Tuning SiGe (zinc blende) to a chosen minimum direct gap by varying the biaxial strain in the (001) plane

We want to find the biaxial strain in the (001) plane that brings the minimum direct gap of SiGe (zinc blende) to 1.77 eV, give or take 0.01 eV, using LDA in SIESTA. Runs can be done at -2.4, -1.6, -0.8 and 0 %, but not at any setting in between or beyond.

A first calculation at 0 % yields 1.57 eV. The value from the first run, taken at one end of the settings, is too low. Settings on one side are all that is left to try. Next comes −0.8 %, giving 1.64 eV. A straight line through the last two runs reaches the target at about −2.29 %. The nearest available setting is −2.4 %, which gives 1.77 eV. This result is close enough, so no further runs are needed.